At what pressure does the change in volume per atom of TiAl (P4/mmm) reach -6.5 %, to within 0.2 %? We answer this with calculations using PET-OMAD-S in UPET. Runs are available at 2, 4, 6 and 8 GPa only, so the answer must be sought among these settings.

The opening run is made at 4 GPa, and it returns -3.4 %.

Since the result is too high and its trend is not yet known, a second calculation is carried out at 8 GPa, giving -6.4 %. We are within the tolerance, so the search is complete.